Crystals of two elements with a prescribed minimum direct gap

Among 11 crystals of two elements, one with a minimum direct gap of 2.95 eV, within 0.20 eV, is sought. Candidates are calculated one at a time with PBEsol0 in PySCF. All structures used here had previously been relaxed with PBEsol. The candidates and their known mean atomic mass are these:

| candidate | structure | mean atomic mass (u) |
|---|---|---|
| InSb | zinc blende | 118.3 |
| PbSe | rock salt | 143.1 |
| AlAs | wurtzite | 51.0 |
| AlN | wurtzite | 20.5 |
| Si5Ge | P3m1 | 35.5 |
| BaTe | rock salt | 132.5 |
| AlN | P6_3/mmc | 20.5 |
| SiC | wurtzite | 20.0 |
| Si3Ge | P3m1 | 39.2 |
| BN | wurtzite | 12.4 |
| SiC | zinc blende | 20.0 |

The choice is guided by earlier results for crystals of two elements, in which the minimum direct gap is mostly smaller where the mean atomic mass is higher.

Starting with Si3Ge, the result is 1.97 eV. This result is too low, so a crystal with a lower mean atomic mass is taken next: AlN (wurtzite), with a mean atomic mass of 20.5 u. It gives 6.34 eV. A linear estimate from the last two results places the target near a mean atomic mass of 35.0 u. The closest remaining candidate is Si5Ge (35.5 u), which gives 2.81 eV. This crystal is therefore the one sought, found after three runs.